Volume per atom of LaH2F (P6/mmm) versus strain along [11-20] under uniaxial stress: search for a target value

The volume per atom of LaH2F (P6/mmm) should reach 17.080 Å³, within 0.010 Å³. The strain along [11-20] under uniaxial stress needed for this is found by WC calculations in GPAW 26.7.0. Only the settings -0.8, 0, +0.8 and +1.6 % are accessible to the calculations.

The run at 0 % comes first and gives 17.168 Å³.

The result so far is too high. The search continues on the side indicated by the fact that stretching a crystal usually gives it more volume, with −0.8 % giving 17.077 Å³. This satisfies the target within tolerance, and the search ends.